## Finding the right biaxial strain in the (010) plane for a chosen strain normal to the plane in Cu2GeSe3 (Imm2)

The question here is which biaxial strain in the (010) plane brings the strain normal to the plane of Cu2GeSe3 (Imm2) to -0.8 %, within 0.1 %. We answer it with PBEsol calculations in the unnamed code. Only -1, -0.5, +0.5 and +1 % are available as settings for the runs.

A first calculation at -1 % yields 0.8 %.

Physics gives a clear hint here, since a crystal that is stretched in a plane usually gets thinner across it. As the value so far is too high, the next step is +0.5 %, which yields -0.4 %.

The last two runs, joined by a straight line, reach the target at roughly +1.00 %. So the next run is at +1 %, the nearest setting available, giving -0.8 %.

That is close enough, and the search ends.